# How the pressure changes the maximum zone-centre phonon frequency without LO shift of SO2 (Aea2)

In this example we search for a value of the pressure. At that value, the maximum zone-centre phonon frequency without LO shift of SO2 (Aea2) should be 1342.35 cm⁻¹, give or take 0.50 cm⁻¹. We use HSE06+D3 in VASP for every run. Keep in mind that only a few settings are available. They are 0, 1, 2 and 3 GPa.

Our starting point is 0 GPa. There the calculation gives 1352.91 cm⁻¹. The first run sat at one end of the range of settings, and its result came out too high. That leaves settings on one side only. The next run, at 1 GPa, gives 1348.02 cm⁻¹.

A straight line through the two latest points crosses the target at roughly 2.2 GPa. So we go to 2 GPa, the nearest setting. This gives 1345.13 cm⁻¹. Let us use a straight line through the last two results. It suggests about 3.0 GPa. The closest setting we can run is 3 GPa. The result there is 1342.67 cm⁻¹. The result is close enough to the target of 1342.35 cm⁻¹. We can stop the search now.